**Which share of S replaced by Se puts the mean nearest-neighbour distance of CuS2 (Pnnm) where we want it**

We want the share of S replaced by Se at which CuS2 (Pnnm) has a mean nearest-neighbour distance of 2.44 Å, give or take 0.01 Å. The runs below use PBE in VASP 6.6.1. Only the following settings are available for the runs: 0, 25, 50, 75 and 100 %.

The run at 50 % is the starting point, and it yields 2.29 Å. This falls short of the target. To find out which way to move, the next run is at 0 %, and it comes out at 2.18 Å.

That step went the wrong way, so the next run is on the other side, at 100 %. It gives 2.44 Å. That meets the target within the tolerance, and the search ends here.